Searching crystals of three elements for a target minimum direct gap

Which of the 12 crystals of three elements has a minimum direct gap of 2.52 eV, within 0.08 eV? To answer this, candidates were calculated one after another with optB86b-vdW+U in VASP. For reference, the previously calculated volume per atom of each candidate is given in the table.

```
candidate,structure,volume per atom (Å³)
AlCuTe2,I-42d,27.702
Cd2SeS,R3m,27.212
SiGe6O8,F-43m,16.159
AlCuO2,P6_3/mmc,10.039
SiSn6O8,F-43m,18.382
SiPb6O8,F-43m,19.798
GaCuO2,P6_3/mmc,11.097
CuScO2,P6_3/mmc,12.771
Mg2SeS,R3m,24.503
InCuO2,P6_3/mmc,13.887
Zn2SeS,R3m,20.546
MgZnO2,P-3m1,9.169
```

Earlier data for crystals of three elements suggest that the volume per atom and the minimum direct gap vary in opposite directions: where the volume per atom is larger, the minimum direct gap is mostly smaller. The choice of candidates followed this pattern.

Zn2SeS was calculated first, with a minimum direct gap of 1.91 eV. With the result below the target, the search moved to SiGe6O8, whose volume per atom is smaller at 16.159 Å³, and obtained 2.53 eV. As the value lies within the tolerance, this is the crystal sought, found after two runs.